The share of S replaced by Se at which the volume per atom of Rb4MoS4 (P-43m) reaches 34.36 Å³, within 0.20 Å³, was sought by calculations at the PET-OMat-S level with UPET 0.3.1. The accessible settings are restricted to 0, 25, 50, 75 and 100 %, and no runs are possible at any other value.

At 25 %, a value of 35.41 Å³ was obtained in the first run. With the value above the target and only one run available, a second point was required. At 75 %, 37.45 Å³ was obtained. Since the change moved the result away from the target, the setting was taken to the other side, to 0 %. It yielded 34.43 Å³. This lies within the tolerance, and the search is ended.